I had 11 crystals that contain indium and wanted one with a band gap of 0.521 eV, give or take 0.030 eV. Using PBEsol in FLEUR, I calculated the band gap for one candidate after another. The atomic positions and cells had been relaxed with PBE before I ran these calculations. The mean atomic mass is already known for all candidates, as listed here:

```
candidate    structure  mean atomic mass (u)
AlInCu2O4        P-3m1                  41.6
BeInP           P4/nmm                  51.6
InTlTe2         I4/mcm                 143.6
Y3Sc4InN8           Pm                  42.1
InNi2Ag         P4/mmm                  85.0
In2Bi      cubic Laves                 146.2
YSc2InN4           R3m                  43.7
Ga2InSn3         I-4m2                 101.7
AlInP2           P-4m2                  50.9
Y3Sc2InN6           Cm                  46.3
InSe         rock salt                  96.9
```

Earlier results for crystals that contain indium show that those with a higher mean atomic mass mostly have a smaller band gap, and I used this to guide my choice. I started with InSe, which gives 0.000 eV. That is too low, so next comes a crystal with a lower mean atomic mass: BeInP, with 51.6 u. It gives 0.000 eV. Falling short of the target, I turned to a crystal with a lower mean atomic mass, Y3Sc4InN8 at 42.1 u. It gives 0.439 eV. Since the value is too low, I chose AlInCu2O4, with a mean atomic mass of 41.6 u, which is lower. The result is 0.543 eV. That meets the target of 0.521 eV, so this crystal is the one.